At which biaxial strain in the (001) plane does the volume per atom of InP (zinc blende) come to 24.46 Å³, within 0.02 Å³? This is determined with LDA in GPAW 26.7.0. Calculations are available for -1.5, -1, -0.5 and 0 % only.

The first calculation, at 0 %, results in 24.64 Å³. The result is too high, and stretching a crystal usually gives it more volume. The next setting is therefore -1 %, for which 24.42 Å³ is obtained. Between -1 % and 0 % the target must be crossed, so -0.5 % is calculated next and gives 24.53 Å³. Neither -1 % nor -0.5 %, adjacent among the available settings, gives a result within the tolerance, although the target of 24.46 Å³ lies between them. The closest result, 24.42 Å³, is obtained for -1 %. The target would be reached at about -0.82 % on a linear estimate.